Among 14 crystals that contain sulfur, we look for one whose band gap comes to 0.912 eV, with a tolerance of 0.090 eV. We compute the band gap candidate by candidate, using PBE in PySCF. Before these calculations, we relax the crystal structures with PBEsol.

Each candidate comes with a known mean atomic mass, listed in the table below.

| candidate | structure | mean atomic mass (u) |
|---|---|---|
| GaAgTeS | P3m1 | 84.3 |
| Ag2GePbS4 | Aem2 | 78.0 |
| CaS | rock salt | 36.1 |
| Pb5TeSe2S2 | R-3m | 138.6 |
| SnPbSO2 | P4/mmm | 78.0 |
| In4Te3S3 | P1 | 93.8 |
| TaNbCu6S8 | P-42m | 57.0 |
| InS | Pnnm | 73.4 |
| CsK3SeS5 | Cm | 48.9 |
| CdS | wurtzite | 72.2 |
| MgZnS2 | P-4m2 | 38.5 |
| AlGaHgS4 | P2 | 60.8 |
| LaNdS2 | P4/mmm | 86.8 |
| Pb3TeSeS | I4mm | 143.4 |

Among crystals that contain sulfur, a higher mean atomic mass mostly goes with a smaller band gap, according to earlier results. This guides which candidate I pick next.

1. For the first candidate, TaNbCu6S8, we obtain 1.777 eV.
2. Because the result is too high, we move to a higher mean atomic mass and choose LaNdS2 (86.8 u). Its result is 0.000 eV.
3. We fit a straight line to the last two results and obtain a mean atomic mass of about 71.5 u for the target. The closest remaining candidate, CdS with 72.2 u, gives 1.191 eV.
4. A linear estimate from the last two results points to a mean atomic mass of about 75.6 u. InS comes closest among those left, with 73.4 u, and gives 0.907 eV.

The search stops here, after four runs, because this crystal meets the target closely enough.